Candidates from crystals of space group P2_1/m for a given Debye temperature

Target: a Debye temperature of 476.15 K, within 20.00 K, for one of 11 crystals of space group P2_1/m. Calculations are done one at a time with SevenNet-l3i5 in SevenNet. From previous calculations, the mean nearest-neighbour distance of each candidate is listed below.

```
candidate  mean nearest-neighbour distance (Å)
ZrHfSe4                                 2.7162
VCo2PdSi2                               2.3425
MnCoB2                                  1.9567
TaNb3N4                                 2.1448
ZrHfO4                                  2.0721
Ni2SiGe                                 2.3209
ZrHfS4                                  2.5743
CoNiB2                                  1.9627
BaCNClO                                 1.9296
FeCoB2                                  1.9505
CsLuSeS                                 2.9409
```

Guide for the choice: in earlier results for crystals of space group P2_1/m, a larger mean nearest-neighbour distance mostly comes with a lower Debye temperature.

1. Beginning with ZrHfSe4 gives 224.84 K.
2. To bring the value up, TaNb3N4 is chosen (mean nearest-neighbour distance 2.1448 Å, smaller). Result: 477.84 K.

Match found. The search ends with this crystal.